The task is to find the pressure at which Mn (bcc) has a density of 8.57 g/cm³, within 0.01 g/cm³. Each trial is a PBE calculation in GPAW. Only the settings 0, 3, 6 and 9 GPa can be computed. Intermediate values are not available.

We begin at 0 GPa and obtain 8.28 g/cm³. As the current value is too low and pressure raises the density, the search moves to 6 GPa. This gives 8.48 g/cm³. Drawing a straight line through the two most recent results, we expect the target near 8.7 GPa. We therefore run at 9 GPa, the closest setting to hand, and obtain 8.57 g/cm³. The value is now close enough to 8.57 g/cm³, and no further runs are needed.